### Search of point defects in crystals that contain indium for a given change in volume per atom

Goal: among 11 point defects in crystals that contain indium, find one with a change in volume per atom of 0.48 %, within 0.10 %. Change in volume per atom is calculated one candidate at a time with GFN1-xTB in tblite 0.8.0.

Earlier calculations supply distance to the site's neighbours for all candidates, listed below.

```json
[
  {"candidate": "AlGa2InAs4", "crystal structure": "R3m", "defect": "Hg-doped, cell of 48 atoms", "mean distance to neighbours (Å)": 2.6858},
  {"candidate": "Al5In2As4P3", "crystal structure": "R3m", "defect": "Te-doped, cell of 42 atoms", "mean distance to neighbours (Å)": 2.6390},
  {"candidate": "In4As3P", "crystal structure": "P-42m", "defect": "16.7% S, +1.6% biaxial strain in the (001) plane", "mean distance to neighbours (Å)": 2.6246},
  {"candidate": "Al2GaInP4", "crystal structure": "Pm", "defect": "Sn-doped, cell of 32 atoms", "mean distance to neighbours (Å)": 2.5871},
  {"candidate": "In5As4P", "crystal structure": "Cm", "defect": "20% Zn", "mean distance to neighbours (Å)": 2.5184},
  {"candidate": "In6As5N", "crystal structure": "P31m", "defect": "Sn-doped, cell of 36 atoms", "mean distance to neighbours (Å)": 2.1496},
  {"candidate": "Ga3InO6", "crystal structure": "Cm", "defect": "8.33% Si", "mean distance to neighbours (Å)": 1.6603},
  {"candidate": "In6As5P", "crystal structure": "Pm", "defect": "Se-doped, cell of 24 atoms", "mean distance to neighbours (Å)": 2.6929},
  {"candidate": "GaInAsP", "crystal structure": "R3m", "defect": "Al-doped, cell of 28 atoms", "mean distance to neighbours (Å)": 2.3843},
  {"candidate": "AlGa3In2P6", "crystal structure": "Cm", "defect": "25% Cd", "mean distance to neighbours (Å)": 2.6414},
  {"candidate": "In5SbP4", "crystal structure": "I-4m2", "defect": "12.5% S", "mean distance to neighbours (Å)": 2.6062}
]
```

Earlier results for point defects in crystals that contain indium show that a larger distance to the site's neighbours mostly comes with a larger change in volume per atom. This guides the choice of candidate.

Starting point AlGa3In2P6 with 25% Cd, result 1.06 %.

Result too high. Next candidate In5As4P with 20% Zn, distance to the site's neighbours 2.5184 Å, smaller than before. Result -2.11 %.

From a linear estimate, the target lies at a distance to the site's neighbours of about 2.6189 Å. In4As3P with 16.7% S has 2.6246 Å and yields 0.43 %.

Match found after three runs: this is the crystal that was sought.